Target: ionisation energy of Al2Ga2P3Cl3 (C2) equal to 5.516 eV within 0.010 eV, varying thickness of a film with (100) faces. Method PBEsol, code VASP 6.6.1. The setting can only take the values 5.1, 10.2, 15.4 and 20.5 Å.

I began at 15.4 Å and got 5.583 eV. Too high. With a single point the direction is unknown, so a second run at 20.5 Å: 5.595 eV.

Wrong direction. Going to the other side, at 10.2 Å, gives 5.513 eV. The target was 5.516 eV, and this result is within the tolerance, which ends the search.